Which biaxial strain in the (001) plane gives Y3ReB7 (Cmcm) a volume per atom of 11.34 Å³, within 0.02 Å³? Calculations with PBEsol, carried out in VASP, settle this. Calculations are available only at -2.4, -1.6, -0.8 and 0 %.

Starting at 0 %, the calculation returns 11.61 Å³.

The value so far is too high. It is known that stretching a crystal usually gives it more volume. The next run therefore uses -1.6 %, which gives 11.33 Å³. With this value the target is reached within the tolerance. The search is complete.